Among 11 crystals that contain potassium, one was sought whose band gap came to 2.005 eV, to within 0.200 eV. The candidates were calculated one by one with PBEsol, using GPAW 26.7.0. Previous calculations supplied the mean nearest-neighbour distance of all candidates, which are set out in the following table.

```
candidate   structure  mean nearest-neighbour distance (Å)
RbKMg2F6       P4/mmm                               2.1733
KCdI2Br        P4/mmm                               3.0567
KCNO              R3m                               1.5944
KAgCl2         P4/mmm                               2.8834
KGaF4           I-4m2                               1.9796
CsKBi2O6        Fm-3m                               2.3082
K2NaFeF6        Fm-3m                               2.1688
K4TaGaCl12       R-3m                               2.5309
K2TaNbO6        Fm-3m                               2.1560
KTa2AgS6         Cmmm                               2.5019
K2CdHgCl6      P4/mmm                               2.7854
```

Among crystals that contain potassium, a larger mean nearest-neighbour distance had mostly gone with a smaller band gap in earlier results. The choice of candidates followed this trend.

1. The search began with K2NaFeF6, which gave 1.490 eV.
2. As the value was below the target, K2TaNbO6 was calculated next, having a smaller mean nearest-neighbour distance, 2.1560 Å. It gave 1.768 eV.
3. Since the result was too low, the search moved to KGaF4, a crystal with a smaller mean nearest-neighbour distance of 1.9796 Å. Its value was 4.891 eV.

After three runs, the search was brought to a close with no crystal found. The results gathered up to that point, read according to the guiding rule, placed the mean nearest-neighbour distance of the sought crystal between 1.9796 Å and 2.1560 Å. No remaining candidate had a value in that interval, and the closest result had been 1.768 eV for K2TaNbO6.